We searched for the pressure that brings the lattice parameter a of Zn4PbSe5 (I4/mmm) to 3.877 Å within 0.005 Å, using PBEsol in VASP. We can run at 0, 2, 4 and 6 GPa and at no other setting.

Starting at 6 GPa, we obtain 3.814 Å. So far the result is too low, and pressure usually shortens the lattice parameters. The search therefore moves to 4 GPa, with 3.844 Å. A linear estimate from the last two runs puts the target at about 1.8 GPa, so we run the closest setting, 2 GPa, and get 3.876 Å. That matches 3.877 Å within tolerance, so the search stops here, after three runs.